Our goal is a crystal with an elastic constant C11 of 161.04 GPa, within 10.00 GPa, chosen from 10 crystals that contain rhodium. The calculations use r2SCAN in the unnamed code, and we run them for one candidate at a time. Here are the candidates together with their formation energies, taken from earlier calculations.

| candidate | structure | formation energy (eV/atom) |
|---|---|---|
| Cu2AgRh | P4/mmm | 0.107 |
| GaRh5P | P4/mmm | -0.460 |
| TaRhRu2 | P4/mmm | -0.355 |
| Al2CuRh | Heusler | -0.673 |
| LiSc2Rh | Heusler | -0.572 |
| Ag2RhIr | P3m1 | 0.167 |
| TiTaAlRh | P4mm | -0.484 |
| LaRh2 | cubic Laves | -0.735 |
| YRh | CsCl type | -0.890 |
| AgRhRu2 | P3m1 | 0.195 |

Earlier calculations on crystals that contain rhodium show a trend that guides our choice: crystals of this kind with a higher formation energy mostly have a higher elastic constant C11.

First we take TaRhRu2, for which the elastic constant C11 is 418.73 GPa. To bring the value down, a crystal with a lower formation energy is needed. YRh, with a formation energy of -0.890 eV/atom, gives 163.50 GPa. This lies close enough to 161.04 GPa, so the search ends with this crystal after two runs.